Calculations with MACE-MPA-0 in MACE are carried out on 10 crystals of space group Amm2 that contain phosphorus, one at a time, to find one with a Young's modulus of 78.8 GPa, within 7.0 GPa. The mean nearest-neighbour distance of each candidate is known from earlier calculations and is listed below.

```
candidate    mean nearest-neighbour distance (Å)
FeCoP                                       2.21
Li4Fe4As3P                                  2.40
Al3BP3N                                     1.98
GaIn3SbP3                                   2.52
BaNa3Sr2P3                                  3.03
GePN3                                       1.70
Ta2Au2P3Cl3                                 2.48
AlGa3Sb2P2                                  2.47
Li4Co3MoP4                                  2.37
Li4Ru3MoP4                                  2.42
```

Earlier results for crystals of space group Amm2 that contain phosphorus show that those with a larger mean nearest-neighbour distance mostly have a lower Young's modulus. This relation is used to guide the choice of candidates.

1. Li4Fe4As3P is taken as the first candidate. The calculated Young's modulus is 93.9 GPa.
2. As the result is too high, a candidate with a larger mean nearest-neighbour distance is taken next. For AlGa3Sb2P2 (2.47 Å), the calculation gives 83.3 GPa.

The value agrees with the target of 78.8 GPa within the tolerance, so this crystal is the one being looked for.